Strain along [111] under uniaxial stress as a means of setting the maximum zone-centre phonon frequency without LO shift of GaSb (zinc blende)

The aim here is to find the strain along [111] under uniaxial stress for which GaSb (zinc blende) has a maximum zone-centre phonon frequency without LO shift of 219 cm⁻¹, within 1 cm⁻¹, using PET-OMAD-S calculations in UPET. Runs are limited to -3, -1.5, 0, +1.5 and +3 %, and no intermediate settings are available.

We begin at 0 %, which gives 215 cm⁻¹. Because this is below the target and one run cannot show the trend, a second run at −3 % is needed. It yields 223 cm⁻¹. The last two results define a straight line that meets the target at about −1.5 %. At −1.5 %, the nearest setting available, the value is 219 cm⁻¹. With this, the target of 219 cm⁻¹ is met within the tolerance, and the search stops here.

All runs mentioned in this section appear in the table that follows, arranged in the order of their execution.

```
strain (%)  max. phonon at Γ, no LO shift (cm⁻¹)
0                                            215
−3                                           223
−1.5                                         219
```